Minimum direct gap across crystals of space group P-6m2: search for a target value

We search 9 crystals of space group P-6m2 for a minimum direct gap of 2.09 eV, within 0.06 eV, running PBEsol in the unnamed plane-wave code on a single candidate at each step.

The following table lists the formation energy for each candidate, taken from earlier calculations.

```
candidate	formation energy (eV/atom)
Mg4As2Se	-0.58
KCaLuH6	-0.41
BaLa3As3S	-1.39
CaLa3As3S	-1.31
Na3I2Br	-1.47
LaYO3	-3.31
Na2LiCuSe2	-0.84
SrLa3As3S	-1.36
Na2LiCuTe2	-0.68
```

The search draws on earlier results for crystals of space group P-6m2, which show that a higher formation energy mostly comes with a smaller minimum direct gap.

First, we calculate CaLa3As3S and obtain 0.78 eV. Too low, so we turn to LaYO3, whose formation energy of -3.31 eV/atom is lower. It gives 2.09 eV. This crystal matches the target of 2.09 eV, so no further candidate is needed.